Our target is a density of 15.59 g/cm³ for Pt6Si2Ge (P-62m), within 0.01 g/cm³. We vary the biaxial strain in the (0001) plane and calculate each setting with PBE in VASP 6.6.1. Here the calculation accepts only a few settings, namely -2, -1, 0, +1 and +2 %.

We start with 0 % and obtain 15.71 g/cm³. The value so far is too high. Since stretching a crystal usually lowers its density, we move to +1 %, which gives 15.66 g/cm³.

A linear estimate from the last two runs points to about +2.4 %. We run at +2 %, the closest setting we have, and get 15.59 g/cm³. That value lies close enough to the target, 15.59 g/cm³, and we stop after three runs.